To find the pressure at which the mean nearest-neighbour distance of NaYF4 (R-3m) comes to 2.1885 Å (within 0.0020 Å), I did a series of LDA calculations with VASP. For the setting itself, the options are limited to 0, 2.5, 5 and 7.5 GPa.

The first run, at 0 GPa, gave 2.2172 Å.

With the current value too high, and given that pressure usually brings the atoms closer together, the sensible next step was 2.5 GPa. It produced 2.2019 Å.

Going by a straight line through the last two points, about 4.7 GPa should hit the target. The nearest setting, 5 GPa, gave 2.1890 Å.

This lands close enough to the target of 2.1885 Å, and the search ended after three runs.

I have put every run mentioned above into the table below, listed in the order they were carried out.

| pressure (GPa) | mean nearest-neighbour distance (Å) |
|---|---|
| 0 | 2.2172 |
| 2.5 | 2.2019 |
| 5 | 2.1890 |